Selection from crystals that contain titanium by formation energy

Target: a formation energy of -3.255 eV/atom within 0.100 eV/atom, among 12 crystals that contain titanium. Each candidate was calculated individually with PBE using SIESTA.

For each candidate, the mean nearest-neighbour distance is available from earlier calculations and is given in the following table.

| candidate | structure | mean nearest-neighbour distance (Å) |
|---|---|---|
| BaCaTi2O6 | P4/mmm | 2.1229 |
| HfTiNbVN4 | P2/m | 2.1782 |
| Ti3VSi2Ge2 | Pm | 2.5149 |
| TiTaNbC3 | P3m1 | 2.2112 |
| Ca2TiTaO6 | Fm-3m | 2.1376 |
| Ti4TaC5 | R-3m | 2.1776 |
| TiAg | P4/nmm | 2.8656 |
| TiAl3 | I4/mmm | 2.7608 |
| TiWC | P3m1 | 2.1255 |
| Ti2Pb3O7 | I4/mmm | 2.1563 |
| Zr3TiN4 | Cmmm | 2.2428 |
| Ti2TaC3 | P-3m1 | 2.1908 |

The choice of candidates relied on earlier results for crystals that contain titanium, in which the formation energy is mostly higher where the mean nearest-neighbour distance is larger.

First, Zr3TiN4 was calculated. The result is -1.920 eV/atom.

Too high. Moving to a smaller mean nearest-neighbour distance, the next candidate is BaCaTi2O6 (2.1229 Å), which yields -3.230 eV/atom.

The result matches the target of -3.255 eV/atom within the tolerance, so this is the crystal sought.